Setting the minimum direct gap of YAl2GaN4 (P-42m) through control of shear strain between [110] and [001]

At which shear strain between [110] and [001] the minimum direct gap of YAl2GaN4 (P-42m) reaches 2.44 eV, within 0.01 eV, is determined below by a series of PBEsol calculations in ABINIT 10.8.3. The available runs are restricted to the settings 0, +1.8, +3.6 and +5.4 %.

The first run, at 0 %, gives 2.50 eV. Because the initial run was made at the extreme setting and its value was too high, the search could continue in one direction only. At +1.8 % the value is 2.49 eV. The direction of the last step was correct, but the target was not reached. Continuing to +3.6 % gives 2.44 eV. The result agrees with the target of 2.44 eV within the tolerance, so no further run is needed.